What strain along [001] under uniaxial stress gives Al3InP4 (P-43m) a volume per atom of 21.555 Å³, within 0.006 Å³? PET-OMAD-S calculations in UPET provide the answer. Calculations are available only at -1, -0.5, 0, +0.5 and +1 %.

The first run, at +1 %, gives 21.634 Å³. So far the result is too high, and stretching a crystal usually gives it more volume. The search therefore continues with +0.5 %, giving 21.603 Å³. By a straight line through the last two points the target lies at about -0.27 %. The run at -0.5 %, nearest to it, gives 21.541 Å³. The runs at -0.5 % and +0.5 % lie on either side of the target. At 0 %, between them, the value is 21.570 Å³. The neighbouring settings -0.5 % and 0 % bracket the target of 21.555 Å³, but neither result lies within the tolerance. The closest is -0.5 %, with 21.541 Å³. A straight line between the two results reaches the target at about -0.26 %.